This section determines, by PBEsol calculations in the unnamed code, the pressure that brings the lattice parameter a of SiS2 (P3_221) to 5.475 Å within 0.010 Å. Only the settings 0, 1.5, 3 and 4.5 GPa can be computed.

At 0 GPa the calculation yields 5.682 Å. Present result: too high. Relevant relation: pressure usually shortens the lattice parameters. Next setting: 1.5 GPa. Result at 1.5 GPa: 5.590 Å. A straight line through the two most recent runs puts the target at roughly 3.4 GPa. The next run uses 3 GPa, the closest possible setting, and yields 5.514 Å. The change was in the correct direction but too small. Continuing to 4.5 GPa gives 5.449 Å. None of the available settings gives a result within the tolerance of the target value. The results for 3 GPa and 4.5 GPa, which are neighbours, enclose 5.475 Å. The closer one belongs to 4.5 GPa and amounts to 5.449 Å. Linear interpolation places the target at about 3.9 GPa.